The aim is to find, among 11 crystals of space group R3m that contain tellurium, a crystal whose minimum optical phonon frequency is 82.6 cm⁻¹ to within 4.0 cm⁻¹. Candidates are calculated one after another using rev-vdW-DF2 in VASP. Values of the volume per atom, known from earlier calculations, are listed for all candidates below.

```
candidate  volume per atom (Å³)
Al2TeSe                   28.19
Ga2TeS                    26.24
WTeS                      21.41
MoTe2                     25.49
BiSbTe3                   33.71
In2TeSe                   32.99
Ga2TeSe                   27.83
Bi2Te2Se                  32.64
GeTe                      27.58
MoTeS                     21.02
GeSnTeS                   26.32
```

Previous calculations on crystals of space group R3m that contain tellurium show that a lower minimum optical phonon frequency is mostly found together with a larger volume per atom. The next candidate is chosen with this in mind.

The search starts with Al2TeSe, and the result is 55.0 cm⁻¹.

Being too low, the last result points to a smaller volume per atom. MoTe2, with 25.49 Å³, is calculated next and gives 116.5 cm⁻¹.

A straight line through the last two results puts the target at a volume per atom of about 26.98 Å³. Of the remaining candidates, GeTe comes closest (27.58 Å³), and it gives 83.0 cm⁻¹.

This candidate satisfies the target within the tolerance, which completes the search after three runs.